The target was a Grüneisen parameter of 0.43 for CdTe (wurtzite), with a tolerance of 0.01, and the setting to find was the share of Cd replaced by Mg. All runs used PBEsol in VASP 6.6.1. Only the settings 0, 25, 50, 75 and 100 % were available for runs, so I could not check anything in between.

The first run, at 50 %, gave 0.30. The result fell short of the target, and I did not yet know which way to go, so I ran 0 % next to find out. It gave 0.42. Since that was close enough to 0.43, no further runs were needed.